At which strain along [1-100] under uniaxial stress does the mean nearest-neighbour distance of Ba2TlPCl2 (P-6m2) reach 3.181 Å, within 0.004 Å? Calculations with MACE-MPA-0 in MACE answer this. Settings other than -2.25, -1.5, -0.75 and 0 % are not available.

A first run at 0 % yields 3.278 Å. The current value is too high. It is known that stretching a crystal usually moves its atoms apart, so the search moves to −0.75 % and obtains 3.268 Å. Moving further in the same direction, a run at −2.25 % gives 3.179 Å. This meets the target within the tolerance, and no further runs are needed.